Which of 11 crystals of space group P2/m has a formation energy of -1.13 eV/atom, within 0.05 eV/atom? We calculate the formation energy one candidate at a time with PBEsol in VASP. The table below gives the known mean atomic mass of every candidate.

| candidate | mean atomic mass (u) |
|---|---|
| NiMo3 | 86.64 |
| CuAu3Sn4 | 141.16 |
| Al5Ni2Ru3 | 55.55 |
| AlW7 | 164.23 |
| Co4PdPt2Ru | 104.17 |
| NbCrMo2N4 | 49.10 |
| Al2CoCu | 44.11 |
| Sc5AlN6 | 27.98 |
| TiMo5 | 87.94 |
| Sc3AlIn2N6 | 39.63 |
| Co5Ni | 58.89 |

Earlier results for crystals of space group P2/m point to a trend. A higher mean atomic mass mostly comes with a higher formation energy, so we pick candidates accordingly. First up is Al5Ni2Ru3, which gives -0.71 eV/atom. That result is too high, so a crystal with a lower mean atomic mass comes next: Sc5AlN6, whose mean atomic mass is 27.98 u. It gives -1.92 eV/atom. The linear estimate from the last two results points to a mean atomic mass near 45.98 u. The nearest remaining crystal is Al2CoCu (44.11 u), which gives -0.19 eV/atom. Drawing a straight line through the two latest results gives a mean atomic mass of about 35.35 u. We take Sc3AlIn2N6, at 39.63 u the closest of those left, and get -1.13 eV/atom. That matches the target within the tolerance. This crystal is the one we were looking for.